## A crystal with a chosen work function among films that contain indium

Which of 13 films that contain indium has a work function of 4.842 eV, within 0.050 eV? Each candidate is calculated in turn. The calculations use PBEsol in GPAW 26.7.0. Each candidate already has a calculated mean nearest-neighbour distance. The values are as follows.

```
candidate       crystal structure                     film  mean nearest-neighbour distance (Å)
InP(110)                rock salt                    7.7 Å                                2.616
InAu2Bi(11-20)              P-6m2                    6.6 Å                                2.794
In2Au(110)           antifluorite                    4.6 Å                                2.825
Ga3In(0001)                     –  12 Å, In at the surface                                2.681
InB2P3(100)                  Imm2                    5.1 Å                                2.044
In8CuAu(010)                 C222                    6.0 Å                                2.730
TaInSe2(11-20)              P-6m2                    5.1 Å                                2.643
InCuO2(10-10)                R-3m                    4.8 Å                                1.881
In4Cu(110)                   Ccce                   10.9 Å                                2.656
ScIn3(111)             Cu3Au type                   10.3 Å                                3.061
GaIn2(001)                 I4/mmm                    6.3 Å                                3.054
GaInSb2(11-20)                R3m                    6.7 Å                                2.692
Sc3In(111)             Cu3Au type                    7.7 Å                                3.112
```

Among films that contain indium, a larger mean nearest-neighbour distance mostly goes with a smaller work function. Earlier results show this. The choice of candidate follows from it.

A first calculation for GaInSb2(11-20) gives 4.616 eV.

The result is below the target. So a crystal with a smaller mean nearest-neighbour distance comes next: TaInSe2(11-20), at 2.643 Å. It yields 4.237 eV.

With TaInSe2(11-20), the result drifted away from the target. So the mean nearest-neighbour distance is only a rough guide. The search goes on. We are below the target and move to a smaller mean nearest-neighbour distance: InB2P3(100), at 2.044 Å, yields 5.338 eV.

The result is too high. Next comes InP(110), with a larger mean nearest-neighbour distance of 2.616 Å. Its value is 4.812 eV.

This is the crystal sought. The search is complete.